Finding the biaxial strain in the (010) plane at which Ga2In2SbP3 (Cm) reaches a given density

Problem: find the biaxial strain in the (010) plane for which the density of Ga2In2SbP3 (Cm) equals 4.550 g/cm³ within a tolerance of 0.020 g/cm³. Calculations use MACE-MPA-0 in MACE 0.3.16. Consider only -3, -1.5, 0, +1.5 and +3 %, since runs at any other setting are not possible here.

A first calculation at 0 % gives 4.663 g/cm³. The value so far is too high. Since stretching a crystal usually lowers its density, the next setting is +3 %. It gives 4.504 g/cm³. From the last two runs, a linear estimate gives +2.1 %. The run at the nearest setting, +1.5 %, yields 4.583 g/cm³. No available setting meets the tolerance. The target 4.550 g/cm³ falls between the results for +1.5 % and +3 %, which are adjacent settings. The closest result is 4.583 g/cm³, at +1.5 %. A straight line between the two results gives about +2.1 % for the target.